Searching crystals of four elements for a chosen effective electron mass

Among 13 crystals of four elements, we look for one with an effective electron mass of 0.132 mₑ, to within 0.010 mₑ. Each candidate is calculated in turn with v2-sregTM, using VASP. The crystal structures were relaxed beforehand with r2SCAN.

Earlier calculations give the band gap of each candidate, as listed below.

```
candidate,structure,band gap (eV)
Ba2TaBiO6,R-3,2.64
ZnIn2SnO6,R3,1.50
BaCaSn2O6,P4/mmm,1.74
LiAl3As2Se2,P-4m2,2.04
BaCaHf2O6,P4/mmm,3.82
Sc2AlGaN4,P3m1,2.83
Ba2TaAsO6,Fm-3m,2.38
Al3AuAs2Se2,P-4m2,0.92
Mg2AlAgS4,I-42m,2.63
Mg3ZnGe2O8,R-3m,2.74
Mg3ZnSi2O8,R-3m,4.01
Mg3ZnSn2O8,R-3m,1.55
Ca2AlAgS4,I-42m,2.14
```

We are guided by earlier results for crystals of four elements, in which those with a larger band gap mostly show a larger effective electron mass.

1. The first candidate is Mg2AlAgS4, and its effective electron mass comes out as 0.260 mₑ.
2. Too high. The next candidate, BaCaSn2O6, has a smaller band gap of 1.74 eV and gives 0.213 mₑ.
3. That is too high, so we turn to a crystal with a smaller band gap: ZnIn2SnO6, whose band gap is 1.50 eV. It gives 0.188 mₑ.
4. A straight line through the last two results puts the target at a band gap of about 0.96 eV. Of the remaining candidates, Al3AuAs2Se2 comes nearest (0.92 eV), and it gives 0.129 mₑ.

With this crystal the target of 0.132 mₑ is met, and the search ends after four runs.